**The surface energy across films with (11-20) faces and the search for a target value**

The study searches 13 films with (11-20) faces for one with a surface energy of 2.764 J/m², within 0.090 J/m². We compute the surface energy for one candidate after another, using PBEsol in VASP. Each candidate already has a calculated mean nearest-neighbour distance, shown in the table.

| candidate | crystal structure | film | mean nearest-neighbour distance (Å) |
|---|---|---|---|
| VC(11-20) | WC type | 7.0 Å | 1.98 |
| ScAlN2(11-20) | R-3m | 4.5 Å | 2.01 |
| InGaZnO4(11-20) | R3m | 5.0 Å | 1.94 |
| MgBC(11-20) | P-6m2 | 7.1 Å | 1.86 |
| MgCdSeS(11-20) | P3m1 | 10.4 Å | 2.48 |
| FeNi(11-20) | WC type | 7.4 Å | 2.41 |
| ScGaInN3(11-20) | P3m1 | 9.5 Å | 2.06 |
| AlGa2In2P5(11-20) | R3m | 6.0 Å | 2.38 |
| InAgSn(11-20) | P3m1 | 6.9 Å | 2.79 |
| SbAs(11-20) | R3m | 10.1 Å | 2.64 |
| CdPb(11-20) | R-3m | 8.5 Å | 3.13 |
| ZrN(11-20) | NiAs type | 11.1 Å | 2.20 |
| GaAl3N4(11-20) | P3m1 | 7.8 Å | 1.85 |

Among films with (11-20) faces, a larger mean nearest-neighbour distance mostly goes with a lower surface energy, according to earlier results. The search uses this to pick the next candidate. The search starts with ScAlN2(11-20) and yields 3.111 J/m². The result exceeds the target. We therefore pick ZrN(11-20), whose mean nearest-neighbour distance is larger at 2.20 Å, and obtain 2.772 J/m². This crystal meets 2.764 J/m², and the search concludes.